**Determination of the biaxial strain in the (100) plane that yields a prescribed band gap in GaInAsP (Pm)**

Calculations with PBEsol in VASP are used to find the biaxial strain in the (100) plane for which GaInAsP (Pm) attains a band gap of 0.324 eV, to within 0.007 eV. The settings considered here are restricted to -1.2, 0, +1.2 and +2.4 %.

Starting at 0 %, the calculation gives 0.350 eV.

Since the value is too high and the direction of change is not yet known, a second calculation is carried out at +1.2 %, yielding 0.325 eV. The result is therefore sufficiently close to the target of 0.324 eV, and no further runs were needed.